The aim is to find the share of Al replaced by Si at which the lattice parameter c of BaAl4 (I4/mmm) comes to 11.160 Å, within 0.008 Å. Calculations with PET-OMAD-S in UPET are used for this. Runs may be made at 0, 2.08, 3.12 and 5 %. No other settings are possible.

At 2.08 %, the first calculation yields 11.189 Å. The value is too high, but a single run does not indicate the direction. A second run at 0 % gives 11.237 Å. By a linear estimate from the last two runs, the target lies near 3.3 %. The closest available setting, 3.12 %, gives 11.164 Å. This is within the tolerance, and the search ends here.